## Screening of crystals of space group C2 that contain oxygen for a target density

Among 9 crystals of space group C2 that contain oxygen, a crystal with a density of 4.75 g/cm³ within 0.10 g/cm³ is sought. The candidates are calculated one after another with PBE in GPAW.

The mean atomic mass is already known for each candidate and is listed in the following table.

| candidate | mean atomic mass (u) |
|---|---|
| Si2GeO6 | 25 |
| TiSi2O6 | 22 |
| Ti2GeO6 | 29 |
| SiGe2PbO8 | 42 |
| Ti2SiO6 | 24 |
| CdGe2SnO7 | 44 |
| Ti2SnO6 | 34 |
| Y2TaNbO8 | 48 |
| LaScSi2O7 | 32 |

Earlier results indicate that, within crystals of space group C2 that contain oxygen, the density mostly rises with the mean atomic mass: those with a higher mean atomic mass have a higher density. The search was directed on this basis.

The first crystal examined is Ti2SnO6, and its density is 2.89 g/cm³. This result is too low, so a crystal with a higher mean atomic mass is taken next: CdGe2SnO7, with a mean atomic mass of 44 u. It gives 5.49 g/cm³. Linear estimation based on the previous two results points to a mean atomic mass of about 41 u. Accordingly, SiGe2PbO8, with 42 u, is calculated next, giving 4.32 g/cm³. After three runs, the search was concluded without a match. A mean atomic mass between 42 u and 44 u is indicated for the sought crystal by the guiding rule and the data collected, but no untried candidate lies within that range. The nearest result was that of SiGe2PbO8, 4.32 g/cm³.